This search finds the biaxial strain in the (100) plane for which the volume per atom of W2Mo2SeS7 (Cm) equals 16.998 Å³ within 0.070 Å³. Calculations: PBE+D3(BJ), the unnamed code. The search is limited to -2.4, -1.2, 0, +1.2 and +2.4 %. Runs at other settings are not possible.

At +2.4 %, the first run gives 18.393 Å³.

The value so far is too high. Since stretching a crystal usually gives it more volume, the next setting is +1.2 %. It gives 18.035 Å³.

A straight line through the last two points gives about -2.3 %. The nearest available setting is -2.4 %. It yields 16.986 Å³.

The value is close enough. The search ends after three runs.